The aim was a mean nearest-neighbour distance of 1.8437 Å for TaNb2VO10 (Amm2), to within 0.0005 Å, by adjusting the biaxial strain in the (100) plane. The calculations used PET-OMat-S in UPET. Calculations can only be run at the following settings: -1, 0, +1 and +2 %.

At 0 %, the calculation gives 1.8395 Å. At this point the result is too low. It is known that stretching a crystal usually moves its atoms apart, so the search moves to +2 %. This gives 1.8464 Å. A straight line through the last two runs reaches the target at about +1.2 %. The nearest available setting is +1 %, which gave 1.8434 Å. That is close enough to the target of 1.8437 Å, and the search concludes after three runs.